Search over share of Te replaced by S for a target density in ZnTe (wurtzite)

We search for the share of Te replaced by S at which the density of ZnTe (wurtzite) reaches 4.20 g/cm³ within 0.08 g/cm³, computing each run with PBEsol in VASP. Runs are possible only at 0, 16.7, 66.7, 83.3 and 100 %, and the search therefore stays within this set.

We begin with a run at 0 %. It gives 5.73 g/cm³. An extreme setting opens the search, and its result exceeds the target. The remaining candidates therefore all lie on one side. The protocol now runs 16.7 % and records 5.59 g/cm³. The last step goes the right way but not far enough, so we continue to 83.3 %. It gives 4.59 g/cm³. The value moves toward the target but falls short, so we go further, to 100 %, and obtain 4.20 g/cm³. The result meets the target of 4.20 g/cm³ within the tolerance, so the search stops here.

The table below lists all runs described above, in the order in which we make them.

```
share replaced (%)  density (g/cm³)
0                              5.73
16.7                           5.59
83.3                           4.59
100                            4.20
```